We seek the biaxial strain in the (0001) plane that brings the volume per atom of WSi2 (P6_222) to 13.077 Å³. The tolerance is 0.030 Å³. Calculations use PET-OMat-S in UPET. Calculations are available only at -3.6, -2.4, -1.2 and 0 %.

The search begins at 0 %, with a result of 13.621 Å³. Because stretching a crystal usually gives it more volume, a result that is too high points to −1.2 %. That setting gives 13.434 Å³. A linear estimate from the last two runs gives about −3.5 %. We run at −3.6 %, the closest setting, and obtain 13.056 Å³. This is within the tolerance of the target, so the search stops.

All runs described above are listed below in order.

| strain (%) | volume per atom (Å³) |
|---|---|
| 0 | 13.621 |
| −1.2 | 13.434 |
| −3.6 | 13.056 |